The question: at which strain along [001] under uniaxial stress does the uniaxial stress of Fe6PdPt (P4/mmm) reach -0.96 GPa, within 0.10 GPa? Calculations with PBEsol in VASP 6.6.1 answer it. Only the settings -1.5, -0.75, +0.75 and +1.5 % are open to us.

The search starts at +1.5 %, which gives 1.07 GPa. So far the value is too high. We know that more stretching needs more tensile stress. The search therefore moves to -0.75 %. The result is -0.51 GPa.

Fitting a straight line to the last two runs gives about -1.39 %. So the next run is at -1.5 %. It gives -0.97 GPa. This falls within the tolerance. No further runs are needed.